Minimum direct gap of MgHf2ZnO6 (R3) as a function of biaxial strain in the (11-20) plane

Sought here is the biaxial strain in the (11-20) plane at which MgHf2ZnO6 (R3) attains a minimum direct gap of 4.114 eV, within 0.005 eV, as calculated with PBEsol in VASP. Only the following settings are available for the runs: -0.5, 0, +0.5 and +1 %.

At 0 %, the first run gives 4.202 eV. One run leaves the direction open, and the value is too high. The second run, at -0.5 %, gives 4.217 eV. As the last step led away from the target, +1 % is tried next, giving 4.115 eV. This lies within the tolerance, and the search ends here.